**A search over crystals that contain tin for a given mean nearest-neighbour distance**

The question here is which of 10 crystals that contain tin has a mean nearest-neighbour distance of 2.208 Å, within 0.030 Å. The mean nearest-neighbour distance is calculated with MACE-MPA-0 in MACE 0.3.16, one candidate at a time. We already know the mean atomic mass of all the candidates. They are listed here:

\begin{tabular}{lrr}
\hline
candidate & structure & mean atomic mass (u) \\
\hline
Cu12SiGeSn2 & Fmm2 & 68.8 \\
TiNbSn2O6 & P4/mmm & 47.4 \\
SnSb2Te4 & I-4m2 & 124.7 \\
Sn2TeS & Pm & 99.3 \\
Sr3Hf2SnO9 & P-3m1 & 58.8 \\
TiPtSn2Se8 & C2/m & 92.7 \\
CoRu2Sn & Heusler & 94.9 \\
Ba2TaSnO6 & R-3m & 67.0 \\
Ge2SnC3 & P3m1 & 50.0 \\
KZrTiSnO6 & Cm & 39.3 \\
\hline
\end{tabular}

Among crystals that contain tin, a higher mean atomic mass has mostly gone with a larger mean nearest-neighbour distance in earlier results. That helped decide which candidate to try.

The first candidate was Cu12SiGeSn2, with a mean nearest-neighbour distance of 2.575 Å.

Since the result is above the target, I moved to a lower mean atomic mass and took KZrTiSnO6 (39.3 u), which gave 2.016 Å.

A linear estimate from the last two results points to a mean atomic mass of about 49.4 u. I took Ge2SnC3, the nearest of those left with 50.0 u, and got 1.895 Å.

Against the rule of thumb, Ge2SnC3 took the result further from the target. So the mean atomic mass is only part of the picture, and the search continues. Since the result is below the target, I moved to a higher mean atomic mass and took Ba2TaSnO6 (67.0 u), which gave 2.223 Å.

Since that is close enough to 2.208 Å, this crystal is the one the search was meant to find, and the search ends after four runs.